## Finding the pressure that gives La2TiGaO6 (P4/mmm) a target maximum atomic spin moment

For La2TiGaO6 (P4/mmm), the pressure is varied until the maximum atomic spin moment comes to 0.417 μB within 0.004 μB. Runs use the unnamed code with HSE06. The structures were relaxed beforehand with PBEsol. Runs are possible only at 0, 5, 10, 15 and 20 GPa.

Starting at 0 GPa, the result is 0.505 μB.

The first run was made at an end of the range, and its value exceeds the target. This leaves settings on one side only, and 10 GPa, run next, gives 0.443 μB.

From a straight line through the last two results, the target lies near 14.2 GPa. At 15 GPa, the closest available setting, the result is 0.430 μB.

A straight line through the last two runs reaches the target at about 20.0 GPa. The nearest available setting, 20 GPa, gives 0.420 μB.

With this result inside the tolerance, the search for 0.417 μB is complete.

The complete list of runs, in chronological order, is as follows.

| pressure (GPa) | max. spin moment of an atom (μB) |
|---|---|
| 0 | 0.505 |
| 10 | 0.443 |
| 15 | 0.430 |
| 20 | 0.420 |